We want a crystal among 14 crystals of three elements whose mean nearest-neighbour distance is 2.134 Å to within 0.030 Å. Each candidate is calculated separately with LDA in SIESTA. The following table gives the mean atomic mass, already known, for each candidate.

| candidate | mean atomic mass (u) |
|---|---|
| B2SbN3 (Fmm2) | 30.90 |
| TaAlRu2 (P4/mmm) | 102.52 |
| Zr3TaC4 (P-6m2) | 62.83 |
| ZrTi2N3 (P-3m1) | 38.16 |
| TaNb3O8 (Cmmm) | 48.97 |
| Zr2Hf3N5 (R-3m) | 78.80 |
| YAuO2 (P6_3/mmc) | 79.47 |
| Sn2TeS (P4/mmm) | 99.27 |
| Al5CuAg4 (P-6m2) | 62.99 |
| ZnAgF3 (cubic perovskite) | 46.05 |
| ZrTe2S (P2_1/m) | 94.62 |
| Mg5TeSe4 (I-4m2) | 56.50 |
| TaNiSi (half-Heusler) | 89.24 |
| Cd3Hg2S5 (I-4m2) | 89.87 |

The choice follows a trend from earlier results for crystals of three elements: where the mean atomic mass is higher, the mean nearest-neighbour distance is mostly larger as well. We begin with Zr2Hf3N5. Its mean nearest-neighbour distance comes out as 2.237 Å. This is too high, so the next candidate has a lower mean atomic mass: Al5CuAg4, at 62.99 u. It gives 2.679 Å. The result for Al5CuAg4 moved away from the target, against the rule of thumb, so the mean atomic mass is not all that counts. The search continues. Since the value exceeds the target, we pick B2SbN3, with a lower mean atomic mass of 30.90 u. Its result is 1.567 Å. Drawing a straight line through the last two points gives a mean atomic mass of about 47.26 u for the target. ZnAgF3, with 46.05 u, is the nearest remaining candidate and gives 2.120 Å. That matches the target of 2.134 Å, and the search among the crystals stops here.